## Finding the thickness of a film with (11-20) faces that gives TiMoN2 (P-6m2) a chosen surface energy

For TiMoN2 (P-6m2), I searched for the thickness of a film with (11-20) faces that gives a surface energy of 1.96 J/m² within 0.01 J/m², using calculations with PBE in GPAW 26.7.0. I could only run the calculations at 4.3, 5.8, 7.2 and 8.7 Å.

My first run, at 5.8 Å, gave 2.06 J/m². The value was above the target, but with only one run I did not know in which direction to change the setting. I therefore tried 4.3 Å next and got 2.08 J/m². That step took me further from the target. I therefore went to the other side and calculated at 7.2 Å, getting 2.02 J/m². That step was in the right direction, though not large enough, so I kept going to 8.7 Å. There I got 1.96 J/m². The result is within the tolerance, which ended the search after four runs.